Objective: find the biaxial strain in the (0001) plane at which the mean nearest-neighbour distance of BiTe (P-3m1) reaches 3.086 Å within 0.001 Å. Each run is a PBE+D3(BJ) calculation in VASP. Runs are available only at the following settings: -3, -2, -1 and 0 %.

Starting at 0 %, the result is 3.103 Å. The current result is too high. It is known that stretching a crystal usually moves its atoms apart. Accordingly, -1 % is chosen next. Result: 3.095 Å. From a linear estimate the target lies at about -2.1 %. At -2 %, the nearest available setting, the value is 3.086 Å. This meets the target within the tolerance, which concludes the search.